Which of 12 point defects in crystals that contain tin has a maximum gap near the Fermi level of 2.036 eV, within 0.070 eV? We calculated the maximum gap near the Fermi level one candidate at a time with PBEsol in VASP 6.6.1.

The table below lists the distance to the site's neighbours of each candidate, as known from earlier calculations.

| candidate | crystal structure | defect | mean distance to neighbours (Å) |
|---|---|---|---|
| SiGe4SnN8 | C2/m | Sb-doped, cell of 28 atoms | 2.09 |
| Si4SnC5 | P3m1 | 6.67% N | 1.94 |
| Si7Sn | I-42m | Ga-doped, cell of 32 atoms | 2.41 |
| Si3SnC4 | P-43m | Al-doped, cell of 32 atoms | 1.99 |
| Si5Sn | Imm2 | C-doped, cell of 30 atoms | 2.00 |
| Si3SnO8 | Cmmm | N-doped, cell of 48 atoms | 1.87 |
| K2SnAs2S6 | P-3 | Si-doped, cell of 33 atoms | 2.06 |
| MgCdSn2O6 | R3 | 25% Al | 1.96 |
| HfSnO4 | I4_1md | 12.5% N | 2.14 |
| Cs2SnBr6 | Fm-3m | 4.17% Se | 2.57 |
| PtSn2Se5S | – | 16.7% In, sheet | 2.71 |
| Si2GeSnO8 | Pm | 6.25% F | 2.03 |

Among point defects in crystals that contain tin, a larger distance to the site's neighbours has mostly gone with a smaller maximum gap near the Fermi level in earlier results, and this guides which candidate to try.

For Cs2SnBr6 with 4.17% Se, the first candidate, the maximum gap near the Fermi level is 0.567 eV. As this falls short of the target, we moved to Al-doped Si3SnC4, a crystal with a smaller distance to the site's neighbours (1.99 Å), which gives 1.584 eV. Since the result is too low, we chose N-doped Si3SnO8, whose distance to the site's neighbours is smaller at 1.87 Å, and obtained 2.034 eV. With this the target of 2.036 eV is met within the tolerance, and this crystal is the answer.